Adjusting the volume per atom of MoO3 (P2_1/m) by strain along [100] under uniaxial stress

The aim is to find the strain along [100] under uniaxial stress at which the volume per atom of MoO3 (P2_1/m) reaches 12.834 Å³, within 0.010 Å³. This is determined by calculations with rev-vdW-DF2 in VASP 6.6.1. The set of admissible settings is restricted to -3, -1.5, 0, +1.5 and +3 %.

An initial calculation at 0 % yields 12.763 Å³. The present value is too low. As stretching a crystal usually gives it more volume, the appropriate next setting is +1.5 %. The calculation at this setting gives 12.831 Å³. At +1.5 %, the value of 12.831 Å³ is sufficiently close to 12.834 Å³. In total, two runs were needed.